To find at which biaxial strain in the (001) plane the in-plane stress of ZnO (zinc blende) comes to -2.1 GPa, within 0.2 GPa, we ran calculations with r2SCAN in VASP. Runs are possible at -2, -1, +1 and +2 % and at no other setting.

Starting at -1 %, the calculation gives -1.0 GPa. With the result too high, the choice of the next setting follows from the fact that more stretching needs more tensile stress. Running -2 % gives -2.1 GPa. That is within the accepted range of the target, so the search finishes here.